## NaYGe2O6 (P4/mmm): pressure required for a specified density

For NaYGe2O6 (P4/mmm), the pressure is varied until the density reaches 5.779 g/cm³ within 0.020 g/cm³. All runs use PBEsol in GPAW. Calculations can be performed at 0, 4, 8 and 16 GPa only.

The first run, at 0 GPa, gives 5.611 g/cm³. 8 GPa is chosen next because the value is too low and pressure raises the density. The calculation returns 5.821 g/cm³. The target lies between the results at 0 GPa and 8 GPa, so the next run is at 4 GPa, between them. It gives 5.720 g/cm³. Between 4 GPa and 8 GPa the result passes the target of 5.779 g/cm³, but both values stay outside the tolerance and no further setting is available. The best result is 5.821 g/cm³, at 8 GPa. A straight line through the two results reaches the target at about 6.3 GPa.